The task is to find the share of O replaced by Cl at which Si3GeO8 (Pmmm) has a maximum gap near the Fermi level of 2.73 eV, within 0.08 eV. Each trial is a PBE calculation in VASP 6.6.1. The settings at which a run can be made are 0, 4.17, 6.25 and 12.5 %, and none besides.

The first run, at 6.25 %, gives 2.37 eV.

We are below the target, but with only one point we cannot say which way to move. A run at 12.5 % gives 1.91 eV.

The straight line through the last pair of points crosses the target at about 1.4 %, so the next run is at 0 %, the nearest setting. It yields 3.57 eV.

Since the target falls between the values found at 0 % and 6.25 %, we try 4.17 %, which sits between them, and obtain 2.76 eV.

This is within the tolerance, so the search stops here.

To hit 2.73 eV exactly, interpolation between the runs points to a setting of about 4.33 %.